### Biaxial strain in the (010) plane needed to reach a target mean nearest-neighbour distance in Al3InO6 (Cm)

We look for the biaxial strain in the (010) plane at which the mean nearest-neighbour distance of Al3InO6 (Cm) equals 1.839 Å, allowing a tolerance of 0.001 Å. The answer comes from calculations with PBEsol in GPAW. Keep in mind that runs exist only for 0, +0.8, +1.6 and +2.4 %, so the answer must be one of these settings.

Run one is made at 0 %. It gives 1.829 Å. Because stretching a crystal usually moves its atoms apart, a result that is too low tells us which side to search on. The next run uses +1.6 % and gives 1.839 Å. This is within the tolerance, so the search ends here.